**The mean nearest-neighbour distance of ZrNbCrN3 (Imm2) as a function of biaxial strain in the (001) plane**

At which biaxial strain in the (001) plane does the mean nearest-neighbour distance of ZrNbCrN3 (Imm2) reach 2.1301 Å, within 0.0006 Å? We answered this with calculations using PET-OMat-S in UPET 0.3.1. The available runs are restricted to -2.25, -1.5, -0.75 and 0 %, and intermediate settings were not computed.

The first run, at 0 %, gives 2.1433 Å. The value so far is too high, and since stretching a crystal usually moves its atoms apart, the next run moved to -0.75 %, which gave 2.1415 Å. Since the value moved toward the target without reaching it, we went on to -1.5 %, which yields 2.1400 Å. That step went the right way but not far enough, so we moved further to -2.25 %, which gives 2.1304 Å. The target, 2.1301 Å, is thus reached within the tolerance after four runs, and the search ends.